## Control of minimum direct gap in Zr4GeO10 (I4/mmm) by pressure

We seek the pressure for which the calculated minimum direct gap of Zr4GeO10 (I4/mmm) equals 0.982 eV within 0.010 eV. All runs use r2SCAN+rVV10 in VASP 6.6.1. The setting can take only the values 0, 4, 8, 12 and 16 GPa, and each run uses one of these.

A first calculation at 0 GPa gives 0.840 eV.

An extreme setting was used first, and the value it produced is below the target. Because no setting lies further out, the search proceeds inward to 8 GPa, which gives 0.983 eV.

This agrees with the target of 0.982 eV to within the tolerance, which ends the search after two runs.